Memo: pressure needed to reach a target mean nearest-neighbour distance for SiO2 (P3_121)

This memo reports a search for the pressure at which SiO2 (P3_121) has a mean nearest-neighbour distance of 1.604 Å, to within 0.001 Å. All runs use r2SCAN+D3(BJ) in VASP. Runs are available only at 0, 3, 6 and 9 GPa.

Run 1 was made at 9 GPa and gave 1.601 Å.

So far the value is too low, and pressure usually brings the atoms closer together. On that basis 3 GPa is next. Outcome: 1.608 Å.

A straight line through the last two runs reaches the target at about 6.4 GPa. The nearest available setting is 6 GPa, which gives 1.604 Å.

That is within tolerance of the target, so the search stops here.